## Determination of the pressure at which Mg2Si (antifluorite) attains a target density

It was to be determined at which pressure the density of Mg2Si (antifluorite) comes to 2.075 g/cm³ within 0.009 g/cm³. Calculations were performed with VASP at the PBEsol level. For this search, computations are limited to the settings 0, 2, 4 and 6 GPa.

At 0 GPa, a value of 2.014 g/cm³ was obtained in the first run. So far the result is too low. It is known that pressure raises the density. Accordingly, 2 GPa is chosen as the next setting, and 2.081 g/cm³ is obtained. This lies within the tolerance, and the search is ended.